# Which of the crystals of space group Pmm2 has the wanted formation energy

The target was a formation energy of -2.507 eV/atom, within 0.100 eV/atom. The candidates were 16 crystals of space group Pmm2. I calculated one at a time, with PW91 in SIESTA. Below is what earlier calculations give for the mean nearest-neighbour distance of each candidate.

```
candidate   mean nearest-neighbour distance (Å)
Na2Mg2SiSe                                 2.79
LiHf2GaO6                                  2.01
Na2Mg2SeC                                  2.49
Ag2AuSn                                    2.97
W2SiGe                                     2.55
Si5Ge8Sn3                                  2.51
BaZr2SnO6                                  2.18
SrHgPBr                                    2.80
Sr2TiSnO6                                  2.11
CoAg2Sn                                    2.72
ZrTi2Pb3O9                                 2.04
Si5Ge8Pb3                                  2.53
KScHf2O6                                   2.08
LiHf2InO6                                  2.03
MnFe3                                      2.41
TaWSiGe                                    2.59
```

For crystals of space group Pmm2, earlier results show a clear trend. A larger mean nearest-neighbour distance usually means a higher formation energy. So I picked candidates with that in mind. First up was Ag2AuSn. The result was -0.048 eV/atom. The value was too high, so the next candidate needed a smaller mean nearest-neighbour distance. MnFe3 has 2.41 Å. Its result was 0.116 eV/atom. The rule of thumb failed for MnFe3. Its result moved away from the target, so mean nearest-neighbour distance doesn't decide everything. The search went on. Since the value is too high, a smaller mean nearest-neighbour distance is needed. LiHf2GaO6, with 2.01 Å, gives -2.558 eV/atom. That matches -2.507 eV/atom within the tolerance. This is the one. It took three runs.